To find the biaxial strain in the (0001) plane that brings the band gap of LiCoO2 (R-3m) to 0.72 eV, within a tolerance of 0.01 eV, a sequence of LDA calculations was run with Elk 10.4.9. Structural relaxation preceded the calculations and was performed with PBE. It should be kept in mind that the available settings are limited to 0, +1, +2 and +3 %.

The search begins at 0 %, where the result is 0.83 eV. A value that is too high at the very end of the range leaves only the settings on one side to be tried, and the search accordingly moved to +2 %, where the result was 0.75 eV. Drawing a straight line through the last two points suggests roughly +2.8 %, so the run is made at the nearest setting, +3 %, which yields 0.72 eV. As this result falls within the tolerance around the target of 0.72 eV, the search stopped at this point.